The aim of this numerical experiment is to find the pressure at which the minimum direct gap of NaLaSn2O6 (Fm-3m) reaches 2.06 eV, within 0.04 eV, using PBE calculations in VASP. Only the settings 0, 2.5, 5 and 10 GPa are admissible in the runs, which means that the search proceeds over these values alone.

The first run, at 0 GPa, gives 1.30 eV. With the first run placed at the outermost setting and its result below the target, every remaining candidate lies on one side. The next step is 2.5 GPa, and it gives 1.51 eV. The linear estimate from the last two runs places the target at roughly 9.0 GPa, so the next run is made at 10 GPa, the nearest setting available. It gives 2.07 eV. With this value inside the tolerance, the search is complete after three runs.